We searched 15 crystals of space group Imm2 for one with a minimum optical phonon frequency of 89.47 cm⁻¹ (within 3.00 cm⁻¹). Candidates were calculated one after another with PET-OMat-S in UPET. The bulk modulus of each candidate was already known from earlier calculations and is listed below.

| candidate | bulk modulus (GPa) |
|---|---|
| CoPdRuSi6 | 143.85 |
| AlGa2SbAs2 | 54.79 |
| YScInN3 | 161.28 |
| Nb2GeS | 161.90 |
| TiTa2CrO8 | 183.80 |
| Al2GaIn2P5 | 71.14 |
| Al2InAs2N | 80.63 |
| HfWN2 | 300.98 |
| ZrMoP2 | 157.20 |
| ZnCd2Te2Se | 40.13 |
| Al2GaIn2As5 | 57.38 |
| SiGe4Sn | 54.04 |
| Al3AsPN | 94.59 |
| Mn3FeNiPd3 | 129.71 |
| Si2GeSnC2 | 92.36 |

We used a trend from earlier results for crystals of space group Imm2: those with a higher bulk modulus mostly have a higher minimum optical phonon frequency.

We started with Mn3FeNiPd3, which gave 106.13 cm⁻¹.

The value was above the target. We moved to a lower bulk modulus and took Al3AsPN (94.59 GPa), which gave 100.80 cm⁻¹.

This was too high, so a crystal with a lower bulk modulus came next: Al2GaIn2P5, whose bulk modulus is 71.14 GPa. It gave 62.12 cm⁻¹.

Following a straight line through the last two points, we aimed for a bulk modulus of about 87.72 GPa. The nearest remaining crystal, Si2GeSnC2 at 92.36 GPa, gave 88.53 cm⁻¹.

So this was the crystal in question, found after four runs.